Search for a target mean nearest-neighbour distance among crystals of two elements

The question is which of 13 crystals of two elements has a mean nearest-neighbour distance of 2.4003 Å, within 0.0400 Å. The mean nearest-neighbour distance is calculated with PBEsol in VASP, one candidate at a time. The table below gives the known mean atomic mass of every candidate.

| candidate | mean atomic mass (u) |
|---|---|
| CrO2 (fluorite) | 28 |
| DyAl2 (cubic Laves) | 72 |
| LaH2 (fluorite) | 47 |
| FeO (NiAs type) | 36 |
| In2Se3 (Imm2) | 93 |
| Si7C5 (P3m1) | 21 |
| SnPb (Pmma) | 163 |
| LuSe (NiAs type) | 127 |
| CaTl3 (Cu3Au type) | 163 |
| In2Co (C2/c) | 96 |
| CoSi (rock salt) | 44 |
| Ge3N4 (I-43d) | 39 |
| Si9C (I-4m2) | 26 |

The choice was guided by earlier results for crystals of two elements, in which a higher mean atomic mass usually accompanied a larger mean nearest-neighbour distance.

The first candidate is LuSe, whose mean nearest-neighbour distance comes out as 2.8056 Å. Since the value exceeds the target, the next candidate is DyAl2, whose mean atomic mass is lower at 72 u. Its result is 2.9034 Å. Against the general tendency, DyAl2 lies further from the target, indicating that other factors besides the mean atomic mass play a part. Since the value exceeds the target, the next candidate is Si7C5, whose mean atomic mass is lower at 21 u. Its result is 1.8525 Å. From the last two results, a linear estimate points to a mean atomic mass of about 48 u. Among the crystals not yet calculated, LaH2 lies nearest, at 47 u, and gives 2.4213 Å. This crystal is therefore the one that was sought, and the search ended there.